The question is which of 11 crystals that contain gold has a bulk modulus of 84 GPa, within 6 GPa. The bulk modulus is calculated with LDA in VASP, one candidate at a time. Earlier calculations give the volume per atom of every candidate, listed below.

| candidate | structure | volume per atom (Å³) |
|---|---|---|
| Au2HgSiTe4 | I-42m | 29.6 |
| Li3Au | Fm-3m | 14.2 |
| Ag3Au | Cu3Au type | 16.2 |
| Fe3Au | Cu3Au type | 12.3 |
| Sc3AuN | Pm-3m | 16.0 |
| AgAuPd2 | Heusler | 15.3 |
| BeAu | CsCl type | 12.3 |
| AuPt7 | Fm-3m | 15.0 |
| AgAuS | Cmcm | 18.9 |
| CsSc3Au2Te6 | C2/m | 28.8 |
| LiAuSn2 | P-3m1 | 21.1 |

The choice is guided by a trend seen in earlier results for crystals that contain gold: a larger volume per atom mostly goes with a lower bulk modulus. The first candidate is Ag3Au, and its bulk modulus comes out as 152 GPa. That is too high, so a crystal with a larger volume per atom comes next: LiAuSn2, whose volume per atom is 21.1 Å³. It gives 44 GPa. Based on a straight line through the previous two results, a volume per atom of about 19.3 Å³ should do it. That makes AgAuS (18.9 Å³) the best choice left, and it gives 50 GPa. After three runs, I have to report no hit. The guiding rule, together with what the runs gave, puts the volume per atom of the wanted crystal between 16.2 Å³ and 18.9 Å³, with 84 GPa as the aim. No candidate left untried falls there. Nearest was AgAuS, with 50 GPa.